Target: a shear modulus of 27.9 GPa, within 3.0 GPa. Candidates: 12 crystals that contain aluminium. Method: PET-OMAD-S in UPET, one crystal per run.

From earlier calculations, the volume per atom of each candidate is already known:

| candidate | structure | volume per atom (Å³) |
|---|---|---|
| Al3GaIn4N8 | P3m1 | 13.048 |
| Al4SbAs2P | P-42m | 23.682 |
| Al3GaSb3As | R3m | 27.370 |
| Al2Au | antifluorite | 18.042 |
| Al2GaIn3N6 | Cm | 13.088 |
| Sc3AlGaIn3N8 | Cm | 11.110 |
| Al2Cu2Se3S | C2 | 20.410 |
| AlGa3P4 | P-43m | 20.201 |
| TiAlIrRu | F-43m | 13.743 |
| AlAgSiTe3Se | P1 | 28.180 |
| Al3SbAs2 | Cm | 24.877 |
| MgTiAl2N4 | P-6m2 | 10.814 |

Among crystals that contain aluminium, a larger volume per atom has mostly gone with a lower shear modulus in earlier results, and this guides which candidate to try next. The first candidate is MgTiAl2N4, and its shear modulus comes out at 87.2 GPa. Too high. We move to a crystal with a larger volume per atom, namely AlGa3P4 (20.201 Å³), which gives 44.4 GPa. A straight line through the last two results suggests a volume per atom near 23.820 Å³. Al4SbAs2P, at 23.682 Å³, is the nearest remaining candidate and yields 35.0 GPa. According to a straight line through the two most recent results, the target corresponds to a volume per atom of about 26.311 Å³. The candidate closest to this value is Al3GaSb3As, with 27.370 Å³, and it produces 30.1 GPa. That result is within the tolerance, so this crystal is the one sought.